Our question concerns AlAgTe2 (P3m1): what share of Ag replaced by Li brings its lattice parameter a to 4.058 Å, give or take 0.001 Å? To find out, we run HSE06 calculations in the unnamed plane-wave code. The calculations in this exercise can only be run at the following settings: 0, 33.3, 66.7 and 100 %.

Our first run is at 66.7 %, and it comes out at 4.051 Å. This is too low, and from a single run we cannot tell which way to go, so we make a second run at 33.3 %. It gives 4.054 Å. The result improved but did not reach the target, so we continue to 0 %, where the calculation gives 4.059 Å. That is close enough to the target of 4.058 Å, and the search stops after three runs.